Among 11 crystals of space group Pm, I search for a mean nearest-neighbour distance of 2.470 Å within 0.010 Å, using r2SCAN+rVV10 in VASP for one candidate after another.

Each candidate's mean atomic mass is known beforehand and appears below.

<table>
<tr><th>candidate</th><th>mean atomic mass (u)</th></tr>
<tr><td>GeBiSbTe4</td><td>130.54</td></tr>
<tr><td>TiNiIr2Si4</td><td>75.42</td></tr>
<tr><td>PdReTe2Se2</td><td>117.63</td></tr>
<tr><td>W4TeSe4S3</td><td>106.25</td></tr>
<tr><td>WMo3Te5Se3</td><td>112.22</td></tr>
<tr><td>Al2In2SbP3</td><td>62.29</td></tr>
<tr><td>ZrSi3GeSnN8</td><td>34.21</td></tr>
<tr><td>ZrWMo2Te6Se2</td><td>115.88</td></tr>
<tr><td>ReMoS4</td><td>68.40</td></tr>
<tr><td>Ge8Te3Se4S</td><td>81.99</td></tr>
<tr><td>MoSnSe2S2</td><td>72.79</td></tr>
</table>

My choice was guided by earlier results for crystals of space group Pm. In these, a higher mean atomic mass mostly comes with a larger mean nearest-neighbour distance. My first calculation is for ZrWMo2Te6Se2 and gives 2.667 Å. To bring the value down, I pick W4TeSe4S3, with a lower mean atomic mass (106.25 u), and get 2.475 Å. With this result, the search is complete. This is the crystal I was after.